We vary the share of Te replaced by S for Bi2Sb2Te3Se3 (Cm). The goal is a density of 6.257 g/cm³, within 0.030 g/cm³. The calculations use PET-MAD-S 1.6+D3(BJ) in UPET 0.3.1. Only a fixed set of settings is available. These are 0, 16.7, 66.7, 83.3 and 100 %.

We begin with 0 %. This gives 6.917 g/cm³.

The first run used the setting at one end of the range, and its result was too high. Only settings on one side of it are left. The next run uses 16.7 %. It gives 6.798 g/cm³.

Draw a straight line through the last two results. It meets the target near 93 %. The closest setting we can use is 100 %, which gives 6.242 g/cm³.

This result matches 6.257 g/cm³ within the tolerance. So the search is complete.